# Finding the pressure at which HgSe (rock salt) reaches a chosen change in volume per atom

The aim here is to find the pressure at which the change in volume per atom of HgSe (rock salt) reaches -7.984 %, within 0.300 %. This is done with calculations using mBEEF in VASP 6.6.1. Only a fixed set of settings is available for the runs, namely 1.5, 3, 4.5 and 6 GPa.

A first run is made at 3 GPa, and it gives -4.419 %.

The value is above the target. Since a single run does not show the direction, a second run at 1.5 GPa is needed, and it gives -2.360 %.

A straight line through the last two runs reaches the target at about 5.6 GPa. The nearest setting available is 6 GPa, which gives -7.886 %.

This meets the target of -7.984 % within the tolerance, and the search ends.